We determine, through calculations with LDA in the unnamed plane-wave code, the pressure at which the density of SrTiSeO2 (Pmm2) equals 5.40 g/cm³ within 0.02 g/cm³. Only the settings 0, 2.5, 5 and 7.5 GPa were available for the calculations, and any answer must be drawn from them.

The search opens with a run at 0 GPa, which gives 4.91 g/cm³.

The value so far was too low. Because pressure raises the density, the next run used 2.5 GPa, which gave 5.09 g/cm³.

From the last two runs, a linear estimate puts the target at roughly 6.8 GPa. At 7.5 GPa, the closest setting available, the result is 5.40 g/cm³.

With 5.40 g/cm³ at 7.5 GPa, the target of 5.40 g/cm³ is met, and the search ends after three runs.